### The volume per atom of crystals of two elements and the search for a wanted value

The question here is which of 12 crystals of two elements has a volume per atom of 30 Å³, within 1 Å³. The volume per atom is calculated with PBE in the unnamed plane-wave code, for one candidate at a time.

The table below lists the mean atomic mass, already known, for each of the candidates.

| candidate | structure | mean atomic mass (u) |
|---|---|---|
| CaB6 | R-3m | 15.0 |
| Na2Sb | P4/mmm | 55.9 |
| Sc3Cu | I4/mmm | 49.6 |
| MoS2 | rutile | 53.4 |
| LaH | P4/mmm | 70.0 |
| Ta4Ga | P6/mmm | 158.7 |
| RuB5 | P6/mmm | 25.9 |
| Zn3S2 | Fmm2 | 52.1 |
| GaN | Cm | 41.9 |
| CsIr2 | cubic Laves | 172.5 |
| SiSb2 | P4_2/nmc | 90.5 |
| Sc2As | P-62m | 54.9 |

In earlier results for crystals of two elements, the mean atomic mass and the volume per atom have mostly risen together, so that a higher mean atomic mass points to a larger volume per atom. This serves as a guide for the search. Taking RuB5 as the first candidate, we obtain a volume per atom of 10 Å³. This is too low, so a crystal with a higher mean atomic mass comes next: Ta4Ga, whose mean atomic mass is 158.7 u. It gives 30 Å³. The value lies within the tolerance, so this is the crystal the search was meant to find.